Which of 14 crystals that contain arsenic has a mean nearest-neighbour distance of 2.65 Å, within 0.04 Å? We calculate the mean nearest-neighbour distance one candidate at a time with PBE+D3(BJ) in VASP.

Each candidate comes with a known mean atomic mass, listed below.

| candidate | structure | mean atomic mass (u) |
|---|---|---|
| Nb2PbAs2O9 | I4/mmm | 49.1 |
| Cd2AsPTe6 | P31m | 109.6 |
| Lu2Bi2AsCl | P3m1 | 146.4 |
| ScCuAsCl | R3m | 54.7 |
| V2AsPS6 | Cm | 40.0 |
| SbAsTe2Se | C2/m | 106.2 |
| LaAsI6 | R3 | 121.9 |
| GaInBAs3 | P6_3mc | 70.0 |
| B4AsN3 | P-6m2 | 20.0 |
| Sb3AsSe3 | R3m | 96.7 |
| ScGa2AsP2 | P-6m2 | 53.5 |
| Al6Sb3As2P | Cm | 59.0 |
| VAsSe4 | P-6m2 | 73.6 |
| TaGaAs2Br2 | Pm | 93.4 |

To choose candidates, we use a trend from earlier results: among crystals that contain arsenic, a higher mean atomic mass mostly comes with a larger mean nearest-neighbour distance.

Nb2PbAs2O9 comes first. Its mean nearest-neighbour distance is 2.03 Å.

That is too low, so we take a crystal with a higher mean atomic mass: Cd2AsPTe6, with 109.6 u. It gives 2.60 Å.

Fitting a straight line to the last two results places the target at a mean atomic mass of about 114.9 u. LaAsI6, at 121.9 u, is the closest of those left, and its result is 2.92 Å.

The results so far and the search rule put the mean atomic mass of the wanted crystal between 109.6 u and 121.9 u. No untried candidate falls in that range, so the search ends without a match. The closest result belongs to Cd2AsPTe6, with 2.60 Å.